### MnCoP (P-62m): finding the share of Mn replaced by Fe that gives the wanted formation energy

We look for the share of Mn replaced by Fe at which the formation energy of MnCoP (P-62m) reaches −0.6460 eV/atom, within 0.0030 eV/atom, and answer this with PBEsol calculations in Quantum ESPRESSO 7.5. We restrict the search to 0, 33.3, 66.7 and 100 %, since the setup allows runs at these settings only.

The first result is −0.6205 eV/atom, at 100 %. At the outermost setting the first run gives a value that is too high. The remaining candidates all lie on one side, and the next run, with 66.7 %, gives −0.6445 eV/atom. The result matches −0.6460 eV/atom within the tolerance, and the search stops after two runs.